A search among crystals that contain titanium for a target elastic constant C12

This section searches 10 crystals that contain titanium for one whose elastic constant C12 equals 152 GPa, allowing a deviation of 3 GPa. Each candidate is calculated separately in UPET 0.3.1 with PET-OMAD-S.

Earlier calculations provide the volume per atom for every candidate. These values are collected below.

| candidate | structure | volume per atom (Å³) |
|---|---|---|
| MgTiO3 | R-3 | 10.2 |
| TiInAg2 | Heusler | 17.5 |
| Ti2Al5W | P4/mmm | 15.4 |
| HfTi2NbN4 | P-6m2 | 10.1 |
| CdTiO3 | R-3 | 11.7 |
| Ti3VWC5 | R3m | 9.7 |
| Ti2Cd | I4/mmm | 17.6 |
| TiCuRuW | P4mm | 14.1 |
| TiAlAu2 | Heusler | 16.2 |
| HfTiWN3 | P3m1 | 10.2 |

As earlier results for crystals that contain titanium show, those with a larger volume per atom mostly have a lower elastic constant C12, and this relationship informs the order in which candidates are examined.

The search begins with TiInAg2, for which the calculation gives 107 GPa. Since the result falls short of the target, the next candidate is chosen with a smaller volume per atom. This is Ti2Al5W, with a volume per atom of 15.4 Å³, and its calculation yields 121 GPa. The result is below the target, which points to a crystal with a smaller volume per atom. For CdTiO3, with a volume per atom of 11.7 Å³, the value obtained is 153 GPa. With this result, the crystal sought has been found, the target of 152 GPa having been met after three runs.